The question addressed here is which of 9 crystals that contain germanium reaches a maximum zone-centre phonon frequency without LO shift of 664.26 cm⁻¹, allowing a deviation of 20.00 cm⁻¹. Candidates were calculated singly with GFN1-xTB in tblite. The volume per atom of each candidate is known from earlier calculations and is listed in the table below.

```
candidate,structure,volume per atom (Å³)
Ge5PbC6,P3m1,13.1
Si4Ge7Sn,P3m1,24.1
Si5GeSn2,Cm,24.3
Ge7C,Amm2,22.4
SiGe,P1,21.1
Si4Ge2PbC3,P3m1,16.1
Si5Ge3SnC3,P3m1,17.1
Si2Ge3Sn,C222,24.4
Si9GeSn6,R3m,26.1
```

Within crystals that contain germanium, the volume per atom and the maximum zone-centre phonon frequency without LO shift have mostly moved in opposite directions in earlier results, those with a larger volume per atom having a lower maximum zone-centre phonon frequency without LO shift. The next candidate is chosen accordingly.

For Si9GeSn6, the first candidate, the calculated maximum zone-centre phonon frequency without LO shift is 453.58 cm⁻¹.

To raise the result, a candidate with a smaller volume per atom is needed. SiGe, at 21.1 Å³, gives 368.68 cm⁻¹.

The result for SiGe does not follow the expected trend and moves away from the target. The volume per atom is therefore only a partial guide, and further candidates are considered. As the result falls short of the target, the search moves to a smaller volume per atom. The next candidate, Ge5PbC6 (13.1 Å³), yields 768.37 cm⁻¹.

Linear estimate from the last two results: a volume per atom of about 15.2 Å³. The closest remaining candidate is Si4Ge2PbC3, at 16.1 Å³. It gives 666.49 cm⁻¹.

Since the value is within the tolerance, this crystal is identified as the one sought, and no further candidates need to be examined.